For ZnTe (zinc blende), we look for the thickness of a film with (110) faces that gives a band gap of 3.3 eV, accepting a deviation of 0.1 eV. The runs are done with VASP at the HSE06 level. Structural relaxation was done beforehand, with PBEsol. No settings other than 4.3, 8.6, 12.9 and 17.2 Å can be used for a run.

We begin with 12.9 Å, which yields 2.6 eV.

Too low. To learn the direction, we make a second run at 8.6 Å, which yields 2.8 eV.

Right direction, not far enough. A run at 4.3 Å gives 3.2 eV.

With this, the target of 3.3 eV is met within the tolerance, and the search stops.